### Going through crystals that contain aluminium to match a band gap

We're looking through 13 crystals that contain aluminium for a band gap of 0.71 eV, with a tolerance of 0.10 eV. The band gap of each candidate is calculated with HSE06 in VASP as we go. Before any of these calculations, the crystal structures had been relaxed with r2SCAN, which is another method.

Here is the mean atomic mass of each candidate, which is already known:

```
candidate	structure	mean atomic mass (u)
Sc2AlIn2N5	R-3m	41.7
AlAu2BiO4	P-3m1	86.7
AlIn2N3	Imm2	49.8
AlGa3TlN5	R3m	51.1
AlGaInAs3	P3m1	72.7
AlGaIn2Sb2As2	Cm	90.0
AlGaBP3	P3m1	33.4
AlGaBN3	P3m1	24.9
Al8AsP7	Cm	31.7
TaAl	Cmmm	104.0
GaAlP2	I-42d	39.7
Al4SbAs2P	P-42m	51.3
AlGa4In3Sb8	Pm	101.5
```

We can lean on earlier results here. For crystals that contain aluminium, a higher mean atomic mass mostly comes with a smaller band gap. First up is Sc2AlIn2N5, at 2.59 eV. The result exceeds the target, and the search turns to a higher mean atomic mass. The choice is AlAu2BiO4, at 86.7 u, which yields 0.96 eV. From a straight line through the last two results, we'd want a mean atomic mass around 93.6 u. That points to AlGaIn2Sb2As2 (90.0 u), with a result of 0.68 eV. So the search is over, since this crystal is the one being looked for.